### A search over films with (110) faces for a chosen ionisation energy

Our goal is a crystal with an ionisation energy of 5.926 eV, within 0.100 eV, among 16 films with (110) faces. With HSE06 in VASP, we calculate one candidate at a time until we find one. Before these calculations, all structures were relaxed with a different method, PBE. Earlier calculations already give the band gap for each candidate, as listed in the following table.

\begin{tabular}{lrrr}
\hline
candidate & crystal structure & film & band gap (eV) \\
\hline
AlAs(110) & zinc blende & 8.1 Å & 1.874 \\
InAgSe2(110) & I-42d & 6.6 Å & 2.214 \\
MgCO3(110) & Pnma & 9.4 Å & 5.855 \\
ZnSe(110) & zinc blende & 12.2 Å & 2.712 \\
BeSiN2(110) & I-42d & 10.1 Å & 3.726 \\
AlN(110) & zinc blende & 7.8 Å & 3.488 \\
K6BrCl5(110) & P2/m & 3.9 Å & 4.877 \\
Ba2Te3(110) & I4\_1md & 9.4 Å & 1.588 \\
InSb(110) & – & 9 Å, Sb at the surface & 1.310 \\
ZnTe(110) & zinc blende & 10.9 Å & 2.498 \\
CuInS2(110) & I-42d & 5.9 Å & 1.976 \\
KCl(110) & rock salt & 20.3 Å & 5.564 \\
LaYSc2In2N6(110) & – & 10 Å, La at the surface & 1.281 \\
MgTe(110) & zinc blende & 16.1 Å & 3.212 \\
GaP(110) & zinc blende & 11.7 Å & 1.881 \\
RbNaTiF6(110) & F-43m & 12.0 Å & 6.455 \\
\hline
\end{tabular}

For films with (110) faces, earlier results suggest that a larger band gap mostly goes with a higher ionisation energy. This trend helps us decide which candidate to try next.

1. The first candidate is InAgSe2(110), and the calculation gives 6.281 eV.
2. Because the value is above the target, we look for a smaller band gap and take GaP(110) (1.881 eV). Its result is 5.774 eV.
3. A straight line through the last two results puts the target at a band gap of about 1.981 eV. Nearest remaining: CuInS2(110) (1.976 eV), which gives 5.961 eV.

This crystal is therefore the one we were looking for, and the search ends here.